At which biaxial strain in the (001) plane does the in-plane stress of La2AlRuO6 (I4/m) reach 1.6 GPa, within 0.2 GPa? We answer this with SevenNet-0 calculations in SevenNet. The choice is limited to -1, -0.5, +0.5 and +1 %. A run at a setting in between is not possible.

The first run, at +0.5 %, gives 1.1 GPa. From physics we know that more stretching needs more tensile stress. The current value is too low, so we move to +1 %. The result is 2.0 GPa. No setting meets the target. The target of 1.6 GPa lies between the results for +0.5 % and +1 %, which are neighbours. Neither result is within the tolerance. The closest is +1 %, with 2.0 GPa. A straight line between the two results reaches 1.6 GPa at about +0.78 %.